### Selecting from crystals of space group P3m1 by band gap

Which of 13 crystals of space group P3m1 has a band gap of 0.889 eV, within 0.040 eV? The band gap is calculated for one candidate at a time with PBE in PySCF. Before these calculations, all structures had been relaxed with PBEsol. Known values of mean atomic mass for all candidates:

```
candidate     mean atomic mass (u)
TiSi3C4                      22.52
GaIn2P3                      65.38
Si5GeC6                      23.76
AlIn2SbAs2                   88.04
LiSbSe2                      71.66
AlIn2SbP2                    73.39
Si3Ge                        39.22
TaGeSnC                      96.08
Cs2Rb2CuIrC4                 74.06
Cd3SeS2                      80.05
Ga2Ag2Te2SeS                 90.18
GePb5                       184.77
AlIn2SbN2                    67.73
```

For crystals of space group P3m1, earlier results point to a trend: a higher mean atomic mass mostly comes with a smaller band gap. The choice of candidates follows it.

First comes AlIn2SbN2, whose band gap comes out as 0.000 eV. The next candidate, TiSi3C4, has a lower mean atomic mass (22.52 u), as the last result was too low. It gives 0.898 eV. The target of 0.889 eV is met within the tolerance by this crystal, and no further candidates are needed.